### Search among crystals that contain phosphorus for a specified mean nearest-neighbour distance

For 14 crystals that contain phosphorus, the mean nearest-neighbour distance is computed one by one with AM05 using SIESTA 5.4.2, until a value of 2.575 Å within 0.020 Å is found. The mean atomic mass of each candidate is already known and is listed below.

```
candidate	mean atomic mass (u)
InP (zinc blende)	72.90
GaNi5P (P4/mmm)	56.31
Ba3BiP (P-6m2)	130.39
AlGa4As2P3 (R3m)	54.86
Al2In3P5 (I-4m2)	55.33
Al2Ga3As2P3 (R3m)	50.59
MgZnPI (P3m1)	61.89
Al2SbP (P-4m2)	51.67
Li2Zn2AsP (R3m)	41.76
AlB6P3N4 (Cm)	17.20
RbAu3PI (P3m1)	139.04
AlGa3Bi3P (Cm)	111.76
Ga2PN (P3m1)	46.11
AlGa2InSbP3 (Pm)	61.99
```

Earlier results for crystals that contain phosphorus show that a higher mean atomic mass mostly goes with a larger mean nearest-neighbour distance. This is used to guide the choice of candidates. The search is begun with Ga2PN, for which 2.077 Å is obtained. The value falls short of the target. Next, AlGa3Bi3P is chosen for its higher mean atomic mass (111.76 u), and 2.569 Å is obtained. This is the crystal that was sought, and the search ends after two runs.